The question here is at which biaxial strain in the (001) plane the mean nearest-neighbour distance of Ni2PdPtSi4 (Pm) reaches 2.3457 Å, within 0.0008 Å. We answer it with calculations using PBEsol in VASP. Results can be looked up for the settings -1.6, -0.8, 0, +0.8 and +1.6 %, but not for any intermediate setting.

Starting at 0 %, we obtain 2.3392 Å. At this point the result is too low. It is known that stretching a crystal usually moves its atoms apart. The search therefore continues with +0.8 %, and the value becomes 2.3434 Å. The last two runs, joined by a straight line, point to about +1.24 %. The nearest available setting is +1.6 %. It gives 2.3473 Å. No setting reaches the target. The neighbouring settings +0.8 % and +1.6 % give results on either side of 2.3457 Å, but neither is within the tolerance. The closer one is +1.6 %, with 2.3473 Å. A straight line between the two results reaches 2.3457 Å at about +1.27 %.